The strain along [1-100] under uniaxial stress that brings BaTiS3 (P6_3/mmc) to a chosen volume per atom

At what strain along [1-100] under uniaxial stress does the volume per atom of BaTiS3 (P6_3/mmc) reach 23.34 Å³, within 0.01 Å³? Calculations with PBE in VASP answer the question. Runs were possible at a fixed set of values, namely -1, -0.5, 0, +0.5 and +1 %.

We start at +0.5 %. The result is 23.53 Å³. The value stands too high at this point. Because stretching a crystal usually gives it more volume, the right move is clear. The search goes to -0.5 %. There it finds 23.40 Å³.

A straight line through the last two runs reaches the target at about -0.96 %. The nearest available setting is -1 %, which gives 23.34 Å³. That counts as a match for 23.34 Å³. The search stops after three runs.